# Finding the share of In replaced by Ga at which InAs (wurtzite) reaches a set lattice parameter a

Task: set the share of In replaced by Ga so that the lattice parameter a of InAs (wurtzite) is 4.262 Å, within 0.020 Å. Method: PBE. Program: the unnamed code. The available settings are 0, 25, 50, 75 and 100 %. No other setting can be run.

The search starts at 0 %. The result is 4.368 Å. Run 1 was at an end of the available range. The value was too high. The search continues on the one remaining side. Setting 50 % gives 4.211 Å.

From the last two runs, a straight line puts the target at about 34 %. At 25 %, the closest setting, the run gives 4.291 Å. The search ends without a match. The target 4.262 Å lies between the results for 25 % and 50 %. These are neighbouring settings. Both results miss the tolerance. Setting 25 % comes closest, at 4.291 Å. Linear interpolation gives about 34 %.